## Matching a target mean nearest-neighbour distance within a set of crystals of space group P4/mmm

Here the search is over 10 crystals of space group P4/mmm for a mean nearest-neighbour distance of 2.8801 Å, allowing 0.0090 Å. The calculations are done one at a time with PBE in VASP.

Each candidate's mean atomic mass is known beforehand and shown below.

```
candidate  mean atomic mass (u)
ZnAl3Co12                 53.35
PdIr                     149.32
RbZr2BiO6                 57.29
AgBiSe2                  118.70
NbAl5CuW                  59.40
K2TaNbS6                  54.44
Al2NiRh                   53.89
AlPt5P                   147.62
NbAlRu2                   80.51
KNaF2                     25.02
```

Earlier results show that, for crystals of space group P4/mmm, those with a higher mean atomic mass mostly have a larger mean nearest-neighbour distance. The choice of candidates follows this. For the first calculation I took K2TaNbS6. The result is 2.6325 Å. Too low, so the next choice is AgBiSe2, whose mean atomic mass is higher at 118.70 u. The result is 2.8815 Å. So this is the one, and the search ends after two runs.